## Screening crystals of space group I-4m2 that contain oxygen by elastic constant C11

In this exercise, the elastic constant C11 of 12 crystals of space group I-4m2 that contain oxygen is calculated one at a time with SevenNet-l3i5+D3(BJ) in SevenNet 0.13.0 until one comes within 3 GPa of 380 GPa.

For each candidate, the formation energy was obtained in earlier calculations. The values are collected here.

```
candidate   formation energy (eV/atom)
ZrHfGe2O8                       −2.611
ZrHfSiGeO8                      −2.904
HfSi2SnO8                       −2.710
Hf2SiGeO8                       −2.959
Hf2SiSnO8                       −2.818
NbInGe2O8                       −1.855
LuNbSi2O8                       −2.959
SiGeSn2O8                       −1.877
ScTaO4                          −3.200
Zr2SiGeO8                       −2.854
Ti2SiGeO8                       −2.542
NbInSiGeO8                      −2.143
```

To pick the next candidate, we use a trend seen in earlier results for crystals of space group I-4m2 that contain oxygen: a higher formation energy mostly comes with a lower elastic constant C11.

The search begins with NbInSiGeO8, whose elastic constant C11 is 341 GPa. The result is too low, so the search moves to a lower formation energy. For Zr2SiGeO8, with −2.854 eV/atom, the value is 366 GPa. That is too low, so the next candidate should have a lower formation energy: ScTaO4, with −3.200 eV/atom. It gives 379 GPa. That is within the tolerance, so this crystal is the answer, found after three runs.